## Finding the biaxial strain in the (010) plane that gives ZrVW (Imma) its wanted density of states near the Fermi level

The task: find the biaxial strain in the (010) plane that gives ZrVW (Imma) a density of states near the Fermi level of 1.258 states/eV per atom, within 0.007 states/eV per atom. We use PBE in VASP 6.6.1. Only the settings -1.2, 0, +1.2 and +2.4 % are available for a run, and the search stays within them.

The first run, at 0 %, gives 1.197 states/eV per atom. We need a second point, because the value is too low and one run does not show the way. At −1.2 % we get 1.152 states/eV per atom. A linear estimate gives about +1.6 %. Since +1.2 % is the nearest available setting, we run it and get 1.239 states/eV per atom. The direction is right, the step too small. At +2.4 %, further along, we obtain 1.273 states/eV per atom. The target of 1.258 states/eV per atom lies between the results for +1.2 % and +2.4 %, two neighbouring settings, but neither result falls within the tolerance. The closest is +2.4 %, with 1.273 states/eV per atom. A straight line between the two results reaches the target at about +1.9 %.